Which of 12 crystals of space group P-43m that contain selenium has a Young's modulus of 20.1 GPa, within 3.0 GPa? The Young's modulus is calculated with PET-OMat-S in UPET, one candidate at a time. For every candidate, earlier calculations provide the mean nearest-neighbour distance, listed below.

| candidate | mean nearest-neighbour distance (Å) |
|---|---|
| Cd4TeSe3 | 2.7197 |
| Mg4TeSe3 | 2.6356 |
| Hg4TeSe3 | 2.7462 |
| Be4SeS3 | 2.1354 |
| Na3SrYSe4 | 2.8549 |
| Cd3HgSe4 | 2.6919 |
| ZnBe3Se4 | 2.2883 |
| Na3YMgSe4 | 2.7603 |
| CdHg3Se4 | 2.7010 |
| NaLi7Se4 | 2.6233 |
| Mg4Se3S | 2.5295 |
| Zn4TeSe3 | 2.5218 |

For crystals of space group P-43m that contain selenium, earlier data suggest the mean nearest-neighbour distance and the Young's modulus mostly move in opposite directions: a larger mean nearest-neighbour distance usually means a lower Young's modulus. This steers the search.

The first candidate is Zn4TeSe3, with a Young's modulus of 66.2 GPa. That is too high, so a crystal with a larger mean nearest-neighbour distance is next: Na3YMgSe4, whose mean nearest-neighbour distance is 2.7603 Å. It gives 19.2 GPa. This crystal fits the target, and the search ends here.